Question: at which biaxial strain in the (0001) plane does the density of In2CuSnO6 (P-6m2) reach 6.837 g/cm³, within 0.006 g/cm³? Answered with PBEsol calculations in the unnamed code. Runs are limited to -1.5, -1, -0.5 and 0 %.

The first run, at 0 %, gives 6.757 g/cm³.
Current value: too low. It is known that stretching a crystal usually lowers its density. This points to −1 % as the next setting, and it gives 6.824 g/cm³.
Still short of the target. Going further, to −1.5 %, gives 6.854 g/cm³.
Result of the search: no suitable setting. The neighbouring settings −1.5 % and −1 % give results on either side of 6.837 g/cm³, both outside the tolerance. −1 % comes closest, with 6.824 g/cm³. On a straight line between the two results, 6.837 g/cm³ is reached at about −1.22 %.